Using the unnamed code and r2SCAN, we search for the shear strain between [0001] and [11-20] at which Hf (hcp) reaches a minimum optical phonon frequency of 86.1 cm⁻¹ within 0.5 cm⁻¹. Calculations are available only at the following settings: 0, +1.5, +3 and +4.5 %.

A first calculation at +3 % returns 82.1 cm⁻¹.

The value is too low, but one result does not show the direction. A second run at 0 % gives 87.6 cm⁻¹.

Fitting a straight line to the last two results puts the target at roughly +0.8 %. Running at +1.5 %, the nearest setting, gives 85.8 cm⁻¹.

With this result inside the tolerance, the search ends after three runs.